Finding the biaxial strain in the (0001) plane that gives Si3N4 (P31c) a target strain normal to the plane

For Si3N4 (P31c) we ask which biaxial strain in the (0001) plane gives a strain normal to the plane of 0.54 % within 0.05 %. The answer comes from a series of PBE calculations carried out in VASP 6.6.1. The available settings are -1, -0.5, +0.5 and +1 %, and no others can be used for a run.

The starting run at +1 % comes out at −0.53 %.
The current value is too low, and since a crystal that is stretched in a plane usually gets thinner across it, we choose +0.5 % for the next run. It yields −0.27 %.
Fitting a straight line through the last two results gives about −1.06 %. The next run is at −1 %, as close as we can get, and it gives 0.56 %.
This matches the target of 0.54 % within the tolerance, so the search stops after three runs.

The table below lists every run described above, in the order in which it was made.

```
strain (%),normal strain (%)
1,-0.53
0.5,-0.27
-1,0.56
```